### Adjusting number of layers to reach a chosen minimum direct gap in Ga2TeSe (P3m1)

The minimum direct gap of Ga2TeSe (P3m1) should come to 0.70 eV (tolerance 0.03 eV). The number of layers is varied, and each setting is calculated with PBE+D3(BJ) in VASP. The available settings are 1, 2, 3 and 4 layers, and no others can be run.

Beginning with 1 layer, the value comes out at 1.24 eV.

First run used the outermost setting, and the value was too high. That leaves settings on one side only. Next: 3 layers, which gives 0.83 eV.

The last step went the right way but not far enough. Further on, at 4 layers, the value is 0.68 eV.

That is within the tolerance of the target, so the search stops here.

The table gives every run from this search, in order of execution.

```
layers,minimum direct gap (eV)
1,1.24
3,0.83
4,0.68
```